We seek, among 14 crystals of space group Fm-3m, a crystal whose density is 3.680 g/cm³ to within 0.300 g/cm³. Each candidate is calculated in turn using PBEsol in Quantum ESPRESSO 7.5.

The table lists the known mean atomic mass of every candidate.

| candidate | mean atomic mass (u) |
|---|---|
| RbKMg2F6 | 29 |
| SbF3 | 45 |
| Ba2ScHfO6 | 59 |
| CuAu7 | 180 |
| Sr2NiMoO6 | 43 |
| Li3Pb | 57 |
| Ca2TiReO6 | 41 |
| NbFe3 | 65 |
| Cs2SeBrF6 | 54 |
| Tl3SbBr6 | 121 |
| Ba2LiReO6 | 56 |
| TiRePb2O6 | 74 |
| Mg2ZrTiO6 | 28 |
| LaH3 | 35 |

In earlier results for crystals of space group Fm-3m, crystals with a higher mean atomic mass mostly have a higher density. This rule, which applies to crystals of space group Fm-3m, directs the search.

Start with CuAu7. The result is 18.274 g/cm³. The result exceeds the target. We therefore choose Mg2ZrTiO6, whose mean atomic mass is lower (28 u), and obtain 3.861 g/cm³. The search therefore ends with this crystal.